Matching a target density within crystals of space group P3m1

This entry records a search among 10 crystals of space group P3m1 for a density of 11.563 g/cm³, within 0.300 g/cm³. I run MACE-MPA-0 in MACE for one candidate at a time. Each candidate is listed with its mean atomic mass, known beforehand.

| candidate | mean atomic mass (u) |
|---|---|
| TiAl2W3C2 | 84.7 |
| AlCuIr | 94.2 |
| Sr4AlGa3Si4H4 | 43.9 |
| CoNi2Pt3Si3 | 94.0 |
| MgZn3S4 | 43.6 |
| Zn5CdO6 | 44.6 |
| NiRh2Ru | 91.4 |
| NiSiN2 | 28.7 |
| ZrTiNbO6 | 36.4 |
| Zn5HgTeS5 | 67.9 |

For crystals of space group P3m1, earlier results suggest that the density is mostly higher when the mean atomic mass is higher. I pick the next candidate with this in mind.

My first calculation is for CoNi2Pt3Si3. The result is 10.583 g/cm³.

Too low, so I move to a higher mean atomic mass and pick AlCuIr (94.2 u). The result is 11.443 g/cm³.

The result is close enough to 11.563 g/cm³, which makes this the crystal I was after.